### Finding the strain along [001] under uniaxial stress that gives Ba2ZrTiO6 (P4/mmm) a desired volume per atom

Using UPET with PET-MAD-S 1.6+D3(BJ), we looked for the strain along [001] under uniaxial stress at which Ba2ZrTiO6 (P4/mmm) attains a volume per atom of 13.646 Å³, accepting results within 0.020 Å³. Runs are available at -2, -1, 0, +1 and +2 % and at no other settings.

A first run at +2 % returns 13.803 Å³.

The value so far is too high. Since stretching a crystal usually gives it more volume, the next run moved to +1 %, which gave 13.726 Å³.

From a straight line through the last pair of results, the target should be reached near 0.0 %. The nearest setting available to us is 0 %, and it yields 13.648 Å³.

With 13.648 Å³ at 0 %, the target of 13.646 Å³ is met. The search took three runs.